We look for a crystal with a density of states at the Fermi level of 0.163 states/eV per atom, within 0.007 states/eV per atom, among 8 crystals of space group R3m, calculating one candidate after another with LDA in SIESTA.

The table that follows sets out the mean nearest-neighbour distance for each candidate, taken from earlier calculations.

\begin{tabular}{lr}
\hline
candidate & mean nearest-neighbour distance (Å) \\
\hline
GePb2C & 2.415 \\
AlGaTeSe2 & 2.597 \\
GaBiTeSe2 & 2.795 \\
InTlPN & 2.321 \\
GaSbTeSe2 & 2.763 \\
GaAsTeSe2 & 2.675 \\
Si2GeC & 2.022 \\
ScSbTe2S & 2.798 \\
\hline
\end{tabular}

Earlier results for crystals of space group R3m show that those with a larger mean nearest-neighbour distance mostly have a lower density of states at the Fermi level, which helps to guide the choice. We start with AlGaTeSe2, which gives 0.262 states/eV per atom. That is too high, so the next candidate should have a larger mean nearest-neighbour distance: ScSbTe2S, with 2.798 Å. It gives 0.009 states/eV per atom. From the last two results, the linear estimate is a mean nearest-neighbour distance of about 2.676 Å. GaAsTeSe2 comes nearest among those not yet tried, with 2.675 Å, and gives 0.070 states/eV per atom. That brings the search to a close, empty-handed. Both the rule used to pick candidates and the results in hand indicate that the crystal sought would have a mean nearest-neighbour distance in the range from 2.597 Å to 2.675 Å. There is, though, no candidate yet to be tried within that range. Across all three runs, the nearest figure was 0.070 states/eV per atom, for GaAsTeSe2.